To find the strain along the line at right angles to a shortest lattice vector under uniaxial stress that brings the mean nearest-neighbour distance of GeSb2Te4 (single layer) to 2.9644 Å within 0.0006 Å, runs with r2SCAN in VASP 6.6.1 are made at several settings. Runs could be performed at -1, -0.5, 0, +0.5 and +1 % and at no other settings.

To begin with, a run at 0 % gives 2.9703 Å. The value so far was too high. Since stretching a crystal usually moves its atoms apart, the next run moved to -0.5 %, which gave 2.9643 Å. Since this is within the tolerance of the target value, the search was complete after two runs.